I looked for a substitution energy of 6.52 eV, within 0.30 eV, among 9 point defects in crystals that contain nitrogen. Each candidate was calculated in turn, using PBEsol in Quantum ESPRESSO. Below is what earlier calculations give for the change in volume per atom of each candidate.

| candidate | crystal structure | defect | change in volume (%) |
|---|---|---|---|
| YSc2N3 | I4/mmm | C-doped, cell of 30 atoms | 0.780 |
| Sc2InN3 | Immm | Al-doped, cell of 30 atoms | -1.448 |
| YGa2InN4 | I-4 | Pb-doped, cell of 32 atoms | 0.563 |
| TiCrN2 | P4/mmm | Ni-doped, cell of 32 atoms | 0.086 |
| Hf2Nb2CN3 | Pm | Bi-doped, cell of 32 atoms | 3.297 |
| Hf2Mo2CN | Cmmm | B-doped, cell of 24 atoms | 1.381 |
| ZrHfTiN3 | P3m1 | Bi-doped, cell of 24 atoms | 5.511 |
| Nb3CN2 | P-6m2 | Hf-doped, cell of 24 atoms | 0.875 |
| ZrNb2CN2 | Immm | Hf-doped, cell of 30 atoms | -0.216 |

Earlier results help here. For point defects in crystals that contain nitrogen, those with a larger change in volume per atom mostly show a higher substitution energy. So the change in volume per atom guides the search.

1. I started with Bi-doped ZrHfTiN3, which gave 8.09 eV.
2. The value was too high, so the next candidate needed a smaller change in volume per atom. Bi-doped Hf2Nb2CN3 has 3.297 %. Its result was 6.60 eV.

That matches 6.52 eV within the tolerance. This is the one. It took two runs.